**Target entropy at 298 K for CaGaGeH (P3m1) and the share of Ge replaced by Sn that yields it**

For CaGaGeH (P3m1), the share of Ge replaced by Sn is changed until the entropy at 298 K comes to 30.3 J/(K·mol of atoms), within 0.2 J/(K·mol of atoms). Method: PET-OMAD-S. Program: UPET. Runs are available only at 0, 33.3, 66.7 and 100 %.

The search starts at 33.3 %. The result is 28.8 J/(K·mol of atoms). The result is too low. One point does not give a direction. So the next run is at 0 %, giving 27.7 J/(K·mol of atoms).

A straight line through the two latest runs meets the target at about 79 %. At 66.7 %, the nearest setting, the run gives 30.2 J/(K·mol of atoms). That is close enough to 30.3 J/(K·mol of atoms). Search done after three runs.

All runs are listed below in the order in which they were made.

```
share replaced (%)  entropy at 298 K (J/(K·mol of atoms))
33.3                                                 28.8
0                                                    27.7
66.7                                                 30.2
```